### Screening crystals that contain magnesium for a target band gap

The search covers 9 crystals that contain magnesium. The target is a band gap of 0.95 eV with a tolerance of 0.09 eV, and each candidate is calculated singly with LAK in VASP 6.6.1. The atomic positions and cell shapes had been optimised with HSE06 in advance. The mean atomic mass of each candidate needs no new calculation. It is given in the table below.

<table>
<tr><th>candidate</th><th>structure</th><th>mean atomic mass (u)</th></tr>
<tr><td>Mg3N2</td><td>P6_3/mmc</td><td>20</td></tr>
<tr><td>MgZn3Cd2S6</td><td>P31m</td><td>53</td></tr>
<tr><td>MgSn2Pb2Se5</td><td>Imm2</td><td>107</td></tr>
<tr><td>Mg5HgSe2S4</td><td>P3m1</td><td>51</td></tr>
<tr><td>MgSiP2</td><td>I-42d</td><td>29</td></tr>
<tr><td>MgHg2PbTe4</td><td>R3m</td><td>143</td></tr>
<tr><td>MgGeAs2</td><td>I-42d</td><td>62</td></tr>
<tr><td>MgGeSb2</td><td>I-42d</td><td>85</td></tr>
<tr><td>MgAlNO</td><td>Pmc2_1</td><td>20</td></tr>
</table>

Earlier results for crystals that contain magnesium show that the mean atomic mass and the band gap mostly move in opposite directions. This trend guides the choice of candidates.

The search starts with Mg3N2, which gives 2.22 eV. The target lies below this value. The next crystal should have a higher mean atomic mass, and MgGeAs2, at 62 u, is chosen. Its result is 1.58 eV. Drawing a straight line through the two latest results gives a mean atomic mass of roughly 103 u. Among those left, MgSn2Pb2Se5 lies nearest, at 107 u. It yields 0.51 eV. A linear estimate based on the two most recent results suggests a mean atomic mass of about 88 u. The nearest remaining crystal is MgGeSb2, whose mean atomic mass is 85 u. It gives 0.90 eV. This crystal is therefore the one sought, and the search ends.